The goal is a transverse strain of -0.7 % for TiGeO4 (Pmmm), with a tolerance of 0.1 %. We vary the strain along [100] under uniaxial stress and calculate each case with PBE in VASP. Runs can only be made at -2, -1, +1 and +2 %.

Our first run is at -2 %. It yields 0.7 %. Here the result is too high. Since a crystal that is stretched in one direction usually shrinks across it, we can tell where to look rather than guess. The next run uses -1 %, and it yields 0.3 %. Still short of the target, we push on in the same direction. At +1 % the value is -0.3 %. A linear estimate from the last two runs puts the target at about +2.3 %. The closest setting we can use is +2 %, and it gives -0.7 %. That value is near enough to the target, so we stop after four runs.